**Finding a target mean nearest-neighbour distance among crystals of space group P3m1**

Which of these 14 crystals of space group P3m1 reaches a mean nearest-neighbour distance of 2.686 Å, to within 0.020 Å? Candidates were calculated one by one, PET-OMat-S in UPET 0.3.1. The table lists the candidates and their mean atomic mass, which is known in advance.

| candidate | mean atomic mass (u) |
|---|---|
| Li18Si3Sn5 | 31 |
| MgCd2Hg3Se6 | 110 |
| ZnCd2Te3 | 112 |
| Zn3TeS2 | 65 |
| MnFeNi9Pt | 70 |
| Cd3Hg3Te5Se | 138 |
| Co10NiIr | 70 |
| MgPbS2 | 74 |
| Si2SnPb5 | 151 |
| Au7Pd2Sn3 | 162 |
| Mn2Cd2Te3Se | 100 |
| ZrAl2W3C2 | 90 |
| Cu2SeS | 60 |
| MgZnHg2S4 | 77 |

For crystals of space group P3m1, previous results show a trend: higher mean atomic mass, mostly larger mean nearest-neighbour distance. The choice of candidates follows it.

Starting with ZnCd2Te3, the mean nearest-neighbour distance comes out as 2.772 Å. Above target, so the next candidate has a lower mean atomic mass: ZrAl2W3C2 at 90 u. It gives 2.314 Å. A linear estimate through the last two runs gives about 108 u in mean atomic mass. The closest candidate not yet run is MgCd2Hg3Se6, at 110 u. It gives 2.675 Å. That is close enough to 2.686 Å to be within the tolerance, so this crystal is the one sought.